For AlSn2 (I4/mmm), what strain along [110] under uniaxial stress gives a Fermi velocity of 11.26 ×10⁵ m/s within 0.04 ×10⁵ m/s? Calculations with PBEsol, done in FLEUR MaX-R8.1, will tell us. The structures themselves come from an earlier relaxation with PBE, not from the method used for the properties. Runs were not possible at arbitrary settings. We could use -4.5, -3, -1.5 and 0 % and no others.

To start, we try 0 %, which gives 10.77 ×10⁵ m/s.

With the starting setting at one extreme and its result too low, the remaining options all lay in one direction. Following that direction, -1.5 % was run next and gave 10.89 ×10⁵ m/s.

Since the last step helped but did not reach the target, we take -3 %, further along, and get 11.17 ×10⁵ m/s.

The last step went the right way, but not far enough, so we go further, to -4.5 %. This gives 11.37 ×10⁵ m/s.

No available setting gives a result within the tolerance. The neighbouring settings -4.5 % and -3 % bracket the target of 11.26 ×10⁵ m/s, yet both miss it. Of the two, -3 % comes closest, at 11.17 ×10⁵ m/s. Interpolating linearly between them, we would expect the target near -3.7 %.

All runs mentioned so far appear below, listed in the order they were made.

```
strain (%)  mean Fermi velocity (×10⁵ m/s)
0                                    10.77
-1.5                                 10.89
-3                                   11.17
-4.5                                 11.37
```